A crystal with the wanted maximum zone-centre phonon frequency without LO shift among crystals of four elements

This search covers 11 crystals of four elements. The aim is a maximum zone-centre phonon frequency without LO shift of 698 cm⁻¹, within 10 cm⁻¹, calculated with PET-OMAD-S in UPET 0.3.1, one crystal after another. The bulk moduli of the candidates come from earlier calculations and are listed below.

| candidate | bulk modulus (GPa) |
|---|---|
| AlIn4BAs6 (P3m1) | 60 |
| Hf2TiNb3N6 (P3m1) | 278 |
| La3Mo2N3O4 (Immm) | 174 |
| ZrTi2WN2 (Amm2) | 222 |
| TaVWC3 (P3m1) | 317 |
| Ga7SbAs5P (R3m) | 63 |
| Al2GaInN4 (P-42m) | 174 |
| Ti2NbVSi8 (Amm2) | 144 |
| ZrHfNb2N4 (P-6m2) | 262 |
| Li2PbSbN (P4/mmm) | 55 |
| TaAlAgRu (F-43m) | 189 |

Among crystals of four elements, a higher bulk modulus mostly goes with a higher maximum zone-centre phonon frequency without LO shift, according to earlier results. The search uses this to pick candidates.

TaAlAgRu goes first, with a maximum zone-centre phonon frequency without LO shift of 260 cm⁻¹. That is too low, so we move to a crystal with a higher bulk modulus: TaVWC3, at 317 GPa. It gives 691 cm⁻¹. This is the crystal we want, and the search ends.